# Adjusting share of Se replaced by Te to reach a target volume per atom for CdSe (zinc blende)

Question: at which share of Se replaced by Te does the volume per atom of CdSe (zinc blende) reach 30.260 Å³, within 0.300 Å³? Answered with r2SCAN calculations in VASP. The available settings are 0, 25, 50, 75 and 100 %, and no runs can be made at other values.

Run 1 at 50 % yields 31.983 Å³.

Too high. One run does not show which way to go, so a second run is made at 25 %: 30.423 Å³.

That is near enough to 30.260 Å³, so the search ends after two runs.